Question: at which strain along [010] under uniaxial stress does the band gap of Ba2ScTaO6 (Amm2) reach 1.609 eV, within 0.009 eV? We answer this with PBE calculations in VASP. Only the settings -0.5, 0, +0.5 and +1 % are available for runs.

At 0 %, the first calculation gives 1.587 eV. This is too low. One run does not show which way to go, so we try +1 % next. It gives 1.683 eV. The runs at 0 % and +1 % lie on either side of the target. A run at +0.5 %, between them, gives 1.634 eV. The target of 1.609 eV lies between the results for 0 % and +0.5 %. These two settings are neighbours. Neither result falls within the tolerance. The nearest is 0 %, at 1.587 eV. A linear estimate puts the matching setting at about +0.23 %.